### Setting the lattice parameter c of Al4GaBN6 (Cm) by adjusting the pressure

Target: a lattice parameter c of 7.2062 Å for Al4GaBN6 (Cm), within 0.0040 Å. The pressure is varied in PBE runs with VASP. Runs are possible only at 0, 3, 6 and 9 GPa.

At 6 GPa, the first run gives 7.1484 Å. Pressure usually shortens the lattice parameters. With the current value too low, the next setting is 3 GPa, which yields 7.1776 Å.

A straight line through the last two runs reaches the target at about 0.1 GPa. The nearest available setting, 0 GPa, gives 7.2086 Å. With this result inside the tolerance, the search is complete.